## Finding a crystal with a target band gap among crystals that contain cadmium

The aim is to find which of 9 crystals that contain cadmium has a band gap of 1.25 eV within 0.10 eV. Calculations with PBE+D3 in CP2K 2026.2 treat the candidates one after the other. All calculations use structures that we first relax with PBE+D3(BJ). The candidates and their known mean atomic mass are as follows.

| candidate | mean atomic mass (u) |
|---|---|
| CdBiClO2 (P2_1/m) | 77.8 |
| ZnCdBr4 (C2/m) | 82.9 |
| CdSn3O4 (P4mm) | 66.6 |
| CdPb3O4 (P4mm) | 99.8 |
| CdO (rock salt) | 64.2 |
| Cd2Au2O5 (P-3m1) | 77.6 |
| Mg3CdO4 (P4mm) | 31.2 |
| CdCu2Sn3O6 (P4mm) | 57.6 |
| CdHgH3F (Amm2) | 55.8 |

Among crystals that contain cadmium, earlier results indicate that the mean atomic mass and the band gap mostly rise together, with a higher mean atomic mass pointing to a larger band gap. This guides the search. We start with ZnCdBr4 and obtain a band gap of 2.81 eV. The result lies above the target, which points to CdHgH3F with its lower mean atomic mass of 55.8 u. It yields 1.22 eV. The value matches the target of 1.25 eV within the tolerance, so this crystal ends the search after two runs.